**AlN (wurtzite): setting the basal-plane lattice thermal conductivity at 300 K with the biaxial strain in the (0001) plane**

Using PBEsol in GPAW 26.7.0, we look for the biaxial strain in the (0001) plane that brings the basal-plane lattice thermal conductivity at 300 K of AlN (wurtzite) to 256.75 W/(m K), with a tolerance of 6.00 W/(m K). The available settings are limited to -2, -1, 0, +1 and +2 %.

Starting at 0 %, the result is 320.41 W/(m K). Too high so far. To see which way the value moves, we make a second run at −1 %, which gives 349.77 W/(m K). The last two runs, joined by a straight line, put the target at roughly +2.2 %. At +2 %, the closest setting to that, the result is 257.67 W/(m K). That is within the tolerance, so the search ends here.